## A target formation energy among crystals that contain magnesium

Which of 14 crystals that contain magnesium has a formation energy of −2.24 eV/atom, within 0.06 eV/atom? We calculate formation energy for one candidate at a time, at the rev-vdW-DF2 level with VASP 6.6.1. As a starting point, the table below gives the volume per atom of each candidate from earlier calculations.

| candidate | structure | volume per atom (Å³) |
|---|---|---|
| MgSn7O8 | R3m | 18.4 |
| MgZn3I8 | P-3m1 | 32.5 |
| Mg2ZnGe3O6 | Pm | 13.4 |
| MgGeSn2O6 | R3 | 12.4 |
| Mg2In2Te2S3 | P-3m1 | 26.3 |
| MgSn2Se3 | P4/nmm | 28.0 |
| MgCu3O4 | I4mm | 12.1 |
| MgGe3O4 | I4mm | 14.5 |
| Sr2MgS3 | P-3m1 | 23.7 |
| MgSnO2 | P2_1/m | 16.2 |
| MgGa2Se4 | R-3m | 24.5 |
| MgGeO3 | Pnma | 9.4 |
| MgHfO3 | P4mm | 13.7 |
| MgTiS3 | P4mm | 24.5 |

Among crystals that contain magnesium, a larger volume per atom has mostly gone with a higher formation energy in earlier results. The choice of candidates follows this trend.

The calculation for Mg2In2Te2S3 comes first and returns −0.86 eV/atom.

A smaller volume per atom is needed, and MgGeSn2O6 (12.4 Å³) is calculated next, returning −1.85 eV/atom.

Next is MgGeO3, whose volume per atom of 9.4 Å³ is smaller. Its result is −2.26 eV/atom.

Matching the target of −2.24 eV/atom, this crystal is the one sought, found after three runs.